Matching a wanted band gap within a set of crystals with the half-Heusler structure that contain arsenic

Which of 12 crystals with the half-Heusler structure that contain arsenic has a band gap of 0.352 eV, within 0.060 eV? The band gap is calculated for one candidate at a time, with r2SCAN in GPAW.

The volume per atom of every candidate is known from earlier calculations. We list them below.

```
candidate	volume per atom (Å³)
NaZnAs	20.43
ScNiAs	16.23
ZnAuAs	19.50
TiRhAs	16.83
TiCoAs	14.41
ZrCoAs	16.30
InIrAs	19.66
LiZnAs	17.18
YPtAs	21.70
ZnHgAs	22.57
LiMgAs	19.62
LiCdAs	20.63
```

Among crystals with the half-Heusler structure that contain arsenic, a larger volume per atom mostly goes with a smaller band gap. This follows from earlier results and guides the search.

1. The first candidate is YPtAs. Its band gap comes out at 0.000 eV.
2. The value falls short of the target. NaZnAs, whose volume per atom is smaller at 20.43 Å³, is calculated next. It gives 0.336 eV.

This crystal is the one we looked for. The search ends here.